We looked for a crystal with a defect formation energy of 5.213 eV, within 0.300 eV, among 14 zirconium vacancies. Each candidate was calculated in turn with PBE in Quantum ESPRESSO.

For each candidate, the outward shift of the neighbours was available from previous calculations, as the table shows.

| candidate | crystal structure | defect | mean outward shift of neighbours (Å) |
|---|---|---|---|
| Zr4H7O | P-43m | Zr vacancy, cell of 23 atoms | 0.08 |
| ZrHfCN | R3m | Zr vacancy, cell of 27 atoms | 0.11 |
| ZrAs | P6_3/mmc | Zr vacancy, cell of 31 atoms | -0.08 |
| Zr2CN | P-3m1 | Zr vacancy (next to 3 C and 3 N), cell of 35 atoms | 0.14 |
| Zr3HfCN3 | R3m | Zr vacancy (site 2 of 3), cell of 31 atoms | 0.09 |
| ZrHfN2 | P-6m2 | Zr vacancy, cell of 35 atoms | 0.10 |
| ZrO2 | I4_1/amd | Zr vacancy, cell of 29 atoms | 0.22 |
| ZrC | rock salt | Zr vacancy, cell of 31 atoms | 0.11 |
| ZrOs2 | P6_3/mmc | Zr vacancy, cell of 35 atoms | -0.04 |
| ZrTiH2 | P-4m2 | Zr vacancy, cell of 31 atoms | -0.14 |
| ZrHf | WC type | Zr vacancy, cell of 35 atoms | -0.02 |
| Zr3TiN4 | Pm-3m | Zr vacancy, cell of 31 atoms | 0.04 |
| ZrSO | P4/nmm | Zr vacancy, cell of 23 atoms | 0.17 |
| Zr3TaC4 | R-3m | Zr vacancy (site 2 of 2), cell of 31 atoms | 0.09 |

Among zirconium vacancies, a larger outward shift of the neighbours had mostly gone with a higher defect formation energy in earlier results. The choice of candidates followed this trend.

1. The search began with the Zr vacancy in ZrSO, which gave 10.007 eV.
2. This was too high, so a crystal with a smaller outward shift of the neighbours was taken next: the Zr vacancy in ZrHf, whose outward shift of the neighbours was -0.02 Å. It gave 2.122 eV.
3. By a linear estimate through the last two results, the target lay at an outward shift of the neighbours of about 0.05 Å. Of those not yet calculated, the Zr vacancy in Zr3TiN4, at 0.04 Å, came closest. It gave 3.395 eV.
4. A linear estimate from the last two results placed the target near an outward shift of the neighbours of 0.13 Å. The closest remaining candidate was the Zr vacancy in Zr2CN, with 0.14 Å, which gave 5.922 eV.
5. As the value was above the target, the Zr vacancy in ZrHfCN was calculated next, having a smaller outward shift of the neighbours, 0.11 Å. It gave 5.133 eV.

It was thus the crystal that had been looked for, with a result matching the target of 5.213 eV.